Search among 14 crystals of the Cu3Au type that contain copper for a mean nearest-neighbour distance of 2.537 Å within 0.020 Å, calculating one candidate at a time with PBEsol in VASP. Mean atomic mass, already known, for each candidate:

| candidate | mean atomic mass (u) |
|---|---|
| Ni3Cu | 60 |
| CuMo3 | 88 |
| Cu3Ru | 73 |
| Cu3Ag | 75 |
| Hf3Cu | 150 |
| Cu3Au | 97 |
| CuHg3 | 166 |
| ZnCu3 | 64 |
| Ta3Cu | 152 |
| MnCu3 | 61 |
| FeCu3 | 62 |
| Cu3Ge | 66 |
| CuPt3 | 162 |
| CuIr3 | 160 |

Among crystals of the Cu3Au type that contain copper, a higher mean atomic mass has mostly gone with a larger mean nearest-neighbour distance in earlier results. The choice follows this. Run 1 is ZnCu3, with mean nearest-neighbour distance at 2.558 Å. This is too high, so a crystal with a lower mean atomic mass is taken next: Ni3Cu, whose mean atomic mass is 60 u. It gives 2.465 Å. That is too low, so the next candidate has a higher mean atomic mass: FeCu3, with 62 u. It gives 2.533 Å. That meets the target. The search ends with this crystal after three runs.